The lattice parameter a of Ta (bcc) is to be brought to 3.261 Å (tolerance 0.001 Å) by varying the pressure. Each run uses PBEsol in GPAW. Available settings for the runs: 0, 1.5, 3 and 4.5 GPa. No other values can be run.

Initial setting 0 GPa. Result: 3.283 Å.

The value is too high. Pressure usually shortens the lattice parameters, so the search moves to 3 GPa, which gives 3.268 Å.

From a linear estimate through the last two points, the target lies at about 4.4 GPa. The nearest setting available is 4.5 GPa, which gives 3.261 Å.

That meets the target 3.261 Å within tolerance. Search stopped after three runs.

All runs described above are listed below in the order they were made.

| pressure (GPa) | a (Å) |
|---|---|
| 0 | 3.283 |
| 3 | 3.268 |
| 4.5 | 3.261 |